Search over share of Hg replaced by Zn for a target band gap in MgCdHg2Te4 (Pmm2)

The question here is at which share of Hg replaced by Zn the band gap of MgCdHg2Te4 (Pmm2) reaches 0.75 eV, within 0.05 eV. We answer it with calculations using r2SCAN in GPAW 26.7.0. Calculations are available only at the following settings: 0, 25, 50, 75 and 100 %.

A first calculation at 25 % yields 0.93 eV.

Too high. Since one point says nothing about the direction, we make a second run at 0 %, which gives 0.72 eV.

That is close enough to the target of 0.75 eV, and the search ends after two runs.